**Search over biaxial strain in the (001) plane for the volume per atom of NiSi (Pnma)**

Goal: find the biaxial strain in the (001) plane at which the volume per atom of NiSi (Pnma) reaches 12.18 Å³, within 0.02 Å³. Calculations with r2SCAN in the unnamed code. The available settings are -1, 0, +1 and +2 %, and no others can be run.

The starting run, at +1 %, yields 12.04 Å³.

As stretching a crystal usually gives it more volume, a value that is too low calls for a step toward +2 %. That run gives 12.17 Å³.

Done: 12.17 Å³ at +2 %. Two runs in all.